Screening elemental crystals for a target net spin moment per atom

The question is which of 11 elemental crystals reaches a net spin moment per atom of 1.668 μB, within 0.070 μB. Candidates are calculated one after another using PBEsol in the unnamed code. From earlier calculations, volume per atom for each candidate is as follows.

| candidate | structure | volume per atom (Å³) |
|---|---|---|
| Gd | hcp | 31.3 |
| Ni | R-3m | 10.4 |
| Ni | hcp | 10.4 |
| Mn | bcc | 10.4 |
| Er | hcp | 30.7 |
| Fe | bcc | 10.8 |
| Co | hcp | 10.4 |
| Fe | I4/mmm | 10.2 |
| Co | bcc | 10.6 |
| Co | Fd-3m | 11.0 |
| Co | P6_3/mmc | 10.4 |

The choice follows earlier results for elemental crystals: those with a larger volume per atom mostly have a larger net spin moment per atom as well.

First candidate: Co (hcp), with a net spin moment per atom of 1.573 μB.

That is below the target, so the next candidate should have a larger volume per atom: Fe (bcc), whose volume per atom is 10.8 Å³. It gives 2.107 μB.

The value lies above the target. A smaller volume per atom is called for, and Co (bcc), at 10.6 Å³, gives 1.700 μB.

That matches the target of 1.668 μB within the tolerance. Search done after three runs.